**Effect of biaxial strain in the (110) plane on the mean nearest-neighbour distance of NaBr (rock salt)**

The biaxial strain in the (110) plane at which NaBr (rock salt) attains a mean nearest-neighbour distance of 2.9520 Å, within 0.0020 Å, is sought through calculations with r2SCAN in VASP 6.6.1. The runs are restricted to -1.5, -1, -0.5 and 0 %.

Run one, at 0 %, gives 2.9660 Å. It is known that stretching a crystal usually moves its atoms apart. As the value obtained so far is too high, −0.5 % is chosen next and yields 2.9511 Å. This meets the target within the tolerance and concludes the search. The exact target of 2.9520 Å corresponds, by interpolation, to about −0.470 %.